# Selecting, from crystals that contain oxygen, a crystal of given band gap

Among 10 crystals that contain oxygen, one with a band gap of 4.241 eV within 0.200 eV is sought. Candidates are calculated one after the other with HSE06 using VASP. Prior to these calculations, the crystal structures were relaxed with PBEsol.

The mean atomic mass of each candidate is already known and is listed in the following table.

| candidate | structure | mean atomic mass (u) |
|---|---|---|
| RbHf2GaO6 | P4/mmm | 61 |
| PbSeO | P2_13 | 101 |
| Zr3SiO8 | R-3m | 36 |
| Mg2SeSO8 | Amm2 | 24 |
| SiO2 | P6_3/mmc | 20 |
| BaCaTi2O6 | Pmm2 | 37 |
| SiO2 | P6_222 | 20 |
| Sc3AlO6 | R3 | 26 |
| Zr3TiO8 | P-4m2 | 37 |
| CaPt3O6 | Cmmm | 72 |

As earlier results for crystals that contain oxygen show, those with a higher mean atomic mass mostly have a smaller band gap, and this relationship informs the order in which candidates are examined.

The first candidate is CaPt3O6, with a band gap of 1.133 eV.

The result is below the target, which points to a crystal with a lower mean atomic mass. For BaCaTi2O6, with a mean atomic mass of 37 u, the value obtained is 3.485 eV.

Linear estimation from the two latest results indicates a mean atomic mass of about 26 u. Of those remaining, Sc3AlO6 (26 u) is the nearest, and it gives 6.294 eV.

Drawing a straight line through the two most recent results, the target corresponds to a mean atomic mass of roughly 34 u. Among the candidates left, Zr3SiO8, with 36 u, lies closest, and its calculation gives 4.224 eV.

As this value is within the tolerance of the target, the search is concluded, and this crystal is the one sought.